Out of 11 point defects in crystals that contain selenium, I looked for one with a change in volume per atom of 2.365 %, within 0.100 %. Each candidate was calculated in turn using PET-OMat-S+D3(BJ) in UPET.

Values of the distance to the site's neighbours from earlier calculations are available for all the candidates and are listed in the table.

```
candidate   crystal structure                                                                defect  mean distance to neighbours (Å)
Mo4Se3S5                 P3m1                                            Fe-doped, cell of 36 atoms                            2.300
Ga4TeSeS2                P3m1                                            Sn-doped, cell of 32 atoms                            2.572
WMo2Se3S3                  Cm                                            Br-doped, cell of 27 atoms                            2.590
HfSn3Se6S2               P3m1                                             P-doped, cell of 36 atoms                            2.572
ZnSe                 wurtzite                                            Mg-doped, cell of 36 atoms                            2.534
Ga2In2Se3S               P3m1                                            Ge-doped, cell of 32 atoms                            2.506
Ga2In2SeS3               P3m1  Zn-doped, +1.5% biaxial strain in the (0001) plane, cell of 32 atoms                            2.493
TiSnSeS3                 P3m1                                                              5.56% Bi                            3.005
WMoSe3S                  P3m1                                             I-doped, cell of 24 atoms                            2.754
WMoSe2S2                 P3m1  Bi-doped, +1.5% biaxial strain in the (0001) plane, cell of 24 atoms                            2.852
MoSe2                P6_3/mmc                                            Si-doped, cell of 24 atoms                            2.508
```

For point defects in crystals that contain selenium, earlier results suggest that a larger distance to the site's neighbours usually goes with a larger change in volume per atom. This trend helped to decide which candidate to try next. I began with Fe-doped Mo4Se3S5, which gives -0.921 %. The result falls short of the target, so I-doped WMoSe3S was chosen for its larger distance to the site's neighbours (2.754 Å). It gives 1.917 %. Based on a straight line through the last two results, the distance to the site's neighbours needed is about 2.826 Å. The closest remaining candidate is Bi-doped WMoSe2S2 (2.852 Å), giving 2.316 %. As this falls within the tolerance, this crystal is the one sought, and no further crystals were examined.